The aim is to find the biaxial strain in the (100) plane at which the volume per atom of Si3Ge5Sn2 (Cm) comes to 23.6 Å³, within 0.1 Å³. Calculations with PBEsol in GPAW 26.7.0 are used for this. Runs can be carried out at the following settings only: -1.2, 0, +1.2 and +2.4 %.

The first run, at 0 %, gives 24.0 Å³.

As stretching a crystal usually gives it more volume, and the present result is too high, the setting -1.2 % lies on the appropriate side. Its run gives 23.6 Å³.

This value meets the tolerance, and no further runs are needed.